Objective: identify which of 12 crystals of four elements has a Young's modulus of 126 GPa, within 9 GPa. The Young's modulus is calculated for one candidate at a time with LDA in VASP. The volume per atom of each candidate, known from earlier calculations, is listed below.

\begin{tabular}{lrr}
\hline
candidate & structure & volume per atom (Å³) \\
\hline
Sc6In2CN & Fm-3m & 17.232 \\
Be3CdSe3S & R3m & 18.307 \\
YAlIn2N4 & P2/m & 11.807 \\
SrTi2PbO6 & Fm-3m & 11.647 \\
ZnCdSn2O6 & R3 & 11.835 \\
GaIn3SbP3 & R3m & 25.452 \\
ScGaIn2O6 & R3 & 11.381 \\
NaVSeS & P-6m2 & 16.676 \\
Cs4WTeO6 & P3 & 24.975 \\
NaTaSeS & P-6m2 & 18.067 \\
GaInAg2Te4 & I-4 & 30.461 \\
BaCaLi2H6 & Fm-3m & 10.404 \\
\hline
\end{tabular}

Among crystals of four elements, a larger volume per atom has mostly gone with a lower Young's modulus in earlier results. The next candidate is chosen on this basis.

1. The first candidate is GaIn3SbP3. Its Young's modulus is 82 GPa.
2. Below target. Selecting a smaller volume per atom: Cs4WTeO6, volume per atom 24.975 Å³, result 15 GPa.
3. Contrary to the guiding assumption, Cs4WTeO6 gives a value further from the target. Volume per atom alone does not account for the result. Further candidates are calculated. Since the value falls short of the target, the search moves to a smaller volume per atom. NaVSeS, at 16.676 Å³, gives 128 GPa.

This crystal is the one sought, and the search ends.